The aim here is to find the pressure at which Ti2O (CdI2 type) has a Fermi velocity of 3.81 ×10⁵ m/s, give or take 0.01 ×10⁵ m/s. Each run uses PBE in CP2K. Runs can be done only at 0, 2, 4 and 6 GPa, and at no other settings.

First up is 0 GPa, giving 3.74 ×10⁵ m/s. Run one used an extreme setting, and its value was too low. That leaves settings on one side only, and 2 GPa comes next, giving 3.78 ×10⁵ m/s. Drawing a straight line through the last two results puts the target near 3.5 GPa. We run the nearest available setting, 4 GPa, and get 3.81 ×10⁵ m/s. That falls within tolerance, which finishes the search in three runs.